For SeCO (R3m), I look for the biaxial strain in the (10-10) plane that brings the exciton binding energy to 3.670 eV, with a tolerance of 0.010 eV. Each run is an HSE06+BSE calculation in VASP 6.6.1. The crystal structures used here had already been relaxed with HSE06+D3. The settings at which I am able to carry out runs are 0, +1.5, +3 and +4.5 %.

At 0 % the calculation gives 3.560 eV. At the extreme setting I started from, the result was too low. With just one direction left open, +3 % is next, and it gives 3.760 eV. Fitting a straight line through the two latest runs, I estimate +1.7 %. At +1.5 %, the closest setting available, the value is 3.667 eV. That is close enough to the target of 3.670 eV, and I stop after three runs.